### Matching a desired effective hole mass within a set of crystals of two elements

Which of 11 crystals of two elements has an effective hole mass of 1.1 mₑ, within 0.1 mₑ? To find out, we calculate the effective hole mass of one candidate after another with MS2 in VASP 6.6.1.

The table below gives the minimum direct gap of the candidates, as obtained in earlier calculations.

| candidate | minimum direct gap (eV) |
|---|---|
| Sn3As4 (P-43m) | 0.9 |
| Cu2O (Pn-3m) | 0.7 |
| GeS2 (I-42d) | 3.4 |
| Si3N4 (P6_3/m) | 5.0 |
| ZnSe (R3m) | 1.7 |
| SnC (zinc blende) | 0.7 |
| AlN (wurtzite) | 4.7 |
| HfO2 (fluorite) | 4.0 |
| B6As (R-3m) | 3.2 |
| SnO2 (rutile) | 1.4 |
| CdF2 (fluorite) | 3.8 |

The choice of candidates is guided by earlier results for crystals of two elements, in which a larger minimum direct gap mostly came with a larger effective hole mass.

For B6As, the first crystal calculated, the result is 0.6 mₑ. That is below the target, so we choose HfO2, whose minimum direct gap of 4.0 eV is larger. It gives 0.7 mₑ. To bring the value up, we go to a larger minimum direct gap. The candidate Si3N4, at 5.0 eV, gives 1.0 mₑ. This crystal therefore meets the requirement, which completes the search.